This entry finds the biaxial strain in the (0001) plane at which the density of HgGeO3 (R32) reaches 9.282 g/cm³, within 0.020 g/cm³. Calculations with PBEsol in VASP 6.6.1 supply each value. Runs are possible at -3, -2, -1 and 0 % only.

The search begins at -3 %, which yields 9.388 g/cm³.

The current value is too high. It is known that stretching a crystal usually lowers its density. This points the search to -1 %, and the run there gives 9.186 g/cm³.

A straight line through the two latest results meets the target near -2.0 %. The closest available setting is -2 %, which gives 9.290 g/cm³.

With this result inside the tolerance, the search concludes after three runs.